Calculations with HSE06 in the unnamed plane-wave code are used to find the biaxial strain in the (100) plane at which the mean nearest-neighbour distance of Ga2Ru (Fddd) comes to 2.572 Å, to within 0.003 Å. Calculations are available only at -2, -1, 0, +1 and +2 %.

Starting at 0 %, the calculation gives 2.554 Å. Because stretching a crystal usually moves its atoms apart, a value that is too low points to +2 % as the next setting. This run gives 2.590 Å. A straight line through the two most recent results suggests the target near +1.0 %. The closest available setting is at +1 %, and there the value is 2.572 Å. This lies within the tolerance, and no further runs are required.